Log: transverse strain of ZrHfSi2O8 (I-4) as a function of strain along [001] under uniaxial stress

I want to find the strain along [001] under uniaxial stress at which the transverse strain of ZrHfSi2O8 (I-4) reaches −0.49 %, within 0.05 %, using PBEsol calculations in Quantum ESPRESSO 7.5. For this, I am restricted to runs at -2, -1, +1 and +2 %.

The first run, at −1 %, gives 0.25 %.

The current value is too high, and a crystal that is stretched in one direction usually shrinks across it. That points me to +2 %, which came out at −0.46 %. Good enough: the result is within tolerance, and I made two runs in total.